## Search over strain along [0001] under uniaxial stress for a wanted static permittivity of ScInN2 (R-3m)

It was to be found at which strain along [0001] under uniaxial stress the static permittivity of ScInN2 (R-3m) comes to 41.38, within 0.20. For this, calculations were run with PBEsol in the unnamed code. No runs can be made at settings other than -4.5, -3, -1.5 and 0 %.

At 0 %, the first run gave 42.92. Since the first run already used an extreme setting and its value came out too high, the search could only continue in one direction. The next run was made at -1.5 %, which gave 41.29. The target of 41.38 is met within the tolerance, so no further runs were needed. By interpolation between the runs, exactly 41.38 would be reached at about -1.42 %.